# Finding the biaxial strain in the (111) plane at which Sr2CrReO6 (Fm-3m) has a desired strain normal to the plane

This study addressed the biaxial strain in the (111) plane required for a strain normal to the plane of -2.38 % in Sr2CrReO6 (Fm-3m), within 0.30 %. The strain normal to the plane was calculated with CHGNet 0.3.0 using the chgnet package. Only the settings -3, -1.5, +1.5 and +3 % were available for the calculations.

The first run, at -3 %, gave 3.28 %.

The value obtained so far was too high. Since a crystal that is stretched in a plane usually gets thinner across it, the search moved to -1.5 %, which gave 1.51 %.

A straight line through the last two runs reached the target at about +1.8 %. The nearest available setting, +1.5 %, gave -1.16 %.

A linear estimate based on the last two runs gave about +2.9 %, and the next calculation was made at the nearest setting, +3 %. It gave -2.48 %.

This value fell within the tolerance, so the search was concluded after four runs.